### Screening crystals that contain lead for a chosen Debye temperature

We have 9 crystals that contain lead, and we want the one whose Debye temperature comes to 290.92 K, give or take 6.00 K. Each candidate gets its own PET-OMAD-S calculation in UPET. From earlier calculations, we already know the mean nearest-neighbour distance of each candidate:

| candidate | mean nearest-neighbour distance (Å) |
|---|---|
| YPb3 (Cu3Au type) | 3.4002 |
| Pb5Se3S2 (C2/m) | 2.9852 |
| Si3Ge4Pb (Pmm2) | 2.4359 |
| WPb2 (P6_222) | 2.9663 |
| Pb3SeS2 (I4/mmm) | 2.9457 |
| HgPbTeS (Pmm2) | 2.7299 |
| CaMo2PbO8 (I-4) | 1.9028 |
| SrYPb6 (Fm-3m) | 3.4452 |
| Cd2Pb3Te2S3 (R3m) | 2.9034 |

Earlier results for crystals that contain lead show that those with a larger mean nearest-neighbour distance mostly have a lower Debye temperature, and we use this to guide the choice.

The first candidate is Cd2Pb3Te2S3, which gives 182.88 K. This is below the target. The next crystal is CaMo2PbO8, whose mean nearest-neighbour distance of 1.9028 Å is smaller. It gives 321.43 K. Too high. Si3Ge4Pb, whose mean nearest-neighbour distance is 2.4359 Å, is larger in mean nearest-neighbour distance and gives 291.00 K. We can stop here. Si3Ge4Pb comes out at 291.00 K, which is on target, after three runs.